# Biaxial strain in the (001) plane and the strain normal to the plane of ZnAlGaS4 (I-4)

Calculations with MACE-MPA-0 in MACE are used to identify the biaxial strain in the (001) plane that brings the strain normal to the plane of ZnAlGaS4 (I-4) to 2.546 %, within 0.300 %. Results can be obtained at -2.4, -1.2, +1.2 and +2.4 %, and at no other settings.

A first calculation is carried out at +2.4 % and returns -2.558 %. It is known that a crystal that is stretched in a plane usually gets thinner across it. As the value at this stage is too low, the search proceeds to +1.2 %, which gives -1.254 %. A straight line fitted to the last two values meets the target at approximately -2.3 %. The run at -2.4 %, the setting closest to this estimate, returns 2.501 %. This value lies within the tolerance, and the search concludes.